### Finding the volume per atom that gives W (bcc) the pressure I want

The aim is to locate the volume per atom for which the pressure of W (bcc) comes to -17.6 GPa within 3.0 GPa, using BLYP in VASP. We can run the calculation at 14.691, 16.027, 16.694, 18.029 and 18.697 Å³ and at no other setting.

A first calculation at 18.697 Å³ comes out at -23.4 GPa. Because a smaller volume means a higher pressure, a result that is too low points toward 16.694 Å³. Running that setting gives 1.5 GPa. A linear estimate from the last two results points to roughly 18.23 Å³. Running at 18.029 Å³, the nearest setting to that, gives -16.8 GPa. This is close enough to the target of -17.6 GPa, and the search ends after three runs.